The question is which biaxial strain in its plane gives BiSbS3 (single layer) a band gap of 1.066 eV, allowing a deviation of 0.006 eV. I answer it with GPAW 26.7.0, at the PBEsol level. The available settings are limited to 0, +0.8, +1.6 and +2.4 %. No other settings can be run.

At 0 % the result is 1.141 eV.

I began at an extreme setting, and the value came out too high. That leaves the settings on a single side, and of these I take +0.8 % next. The result is 1.111 eV.

I keep going the same way, to +1.6 %, since the last step did not go far enough. It yields 1.082 eV.

A linear estimate from the last two runs puts the target near +2.04 %. I run at +2.4 %, the closest available setting, and get 1.052 eV.

Since the settings +1.6 % and +2.4 % are adjacent and bracket 1.066 eV without either coming within the tolerance, no setting satisfies the target. I take +2.4 %, with 1.052 eV, as the closest result. Linear interpolation between the two suggests about +2.03 %.